**Screening crystals of space group Pmm2 that contain oxygen for a target maximum zone-centre phonon frequency without LO shift**

The question is which of 9 crystals of space group Pmm2 that contain oxygen has a maximum zone-centre phonon frequency without LO shift of 915.8 cm⁻¹, within 7.0 cm⁻¹. The maximum zone-centre phonon frequency without LO shift is calculated with PET-OMat-S in UPET, one candidate after the other.

The following table gives the known volume per atom of the candidates. All values are from earlier calculations.

| candidate | volume per atom (Å³) |
|---|---|
| TiRuBi2O6 | 13.2 |
| Zr2HfNbO8 | 11.3 |
| Hf2TiVO8 | 12.9 |
| KScHf2O6 | 14.0 |
| MgTi2PbO6 | 13.6 |
| Hf2NbVO8 | 10.9 |
| WMoO6 | 14.3 |
| Ta3SbO10 | 12.8 |
| ZrHf2VO8 | 11.0 |

The choice follows a trend seen in earlier results for crystals of space group Pmm2 that contain oxygen. When the volume per atom is larger, the maximum zone-centre phonon frequency without LO shift is mostly higher too.

First candidate: KScHf2O6. Result: 754.2 cm⁻¹. This falls short. The next candidate, WMoO6, has a larger volume per atom of 14.3 Å³. Its result is 915.8 cm⁻¹. The search is complete. This is the crystal it was looking for.